The question addressed here is which biaxial strain in the (0001) plane gives Zn2SeS (P3m1) a mean nearest-neighbour distance of 2.340 Å, with a tolerance of 0.002 Å. The answer is obtained from PBEsol calculations in the unnamed code. Calculations are available only at the following settings: -3.6, -2.4, -1.2 and 0 %.

The first run, at 0 %, gives 2.349 Å. At this stage the result is too high. It is known that stretching a crystal usually moves its atoms apart. The search therefore moves to -2.4 %, where the calculated value is 2.329 Å. A linear estimate based on the last two results places the target near -1.1 %. The run is made at the closest available setting, -1.2 %, and yields 2.339 Å. This result is within the tolerance, and the search ends after three runs.